Using PET-MAD-S 1.6 in UPET 0.3.1, we searched for the biaxial strain in the (100) plane at which the volume per atom of Sr2TiSnO6 (I4/m) came to 12.528 Å³, within 0.010 Å³. Calculations could be done only for the settings -1.5, -1, -0.5 and 0 %, and no values between or beyond these were available.

At 0 %, the first calculation gave 12.603 Å³. At this point the value was too high. From physics, stretching a crystal usually gives it more volume. Following this, -0.5 % was run next and gave 12.521 Å³. The result was within the tolerance, and the search ended here after two runs. From an interpolation between the runs, exactly 12.528 Å³ would be reached at about -0.457 %.